Tuning the band gap of La5YO9 (R3) through the biaxial strain in the (0001) plane

This search looks for the biaxial strain in the (0001) plane that gives La5YO9 (R3) a band gap of 3.66 eV, within 0.02 eV. Each run is a calculation with PBE in VASP 6.6.1. The calculations could be run only at 0, +1.2, +2.4 and +3.6 %.

We start at 0 %. The result is 3.94 eV.
Starting at one end of the range gave a value above the target. The search can now only go in one direction. It continues with +1.2 %. The result there is 3.82 eV.
By a linear estimate, the target lies near +2.8 %. The next run uses the closest setting, +2.4 %. It returns 3.70 eV.
The step helped, but it fell short. We go further, to +3.6 %. There the value is 3.60 eV.
The two neighbouring settings +2.4 % and +3.6 % enclose the target of 3.66 eV. Yet neither result lands within the tolerance. There is no setting in between to try. The best available is +2.4 %, at 3.70 eV. A linear estimate places the target near +2.9 %.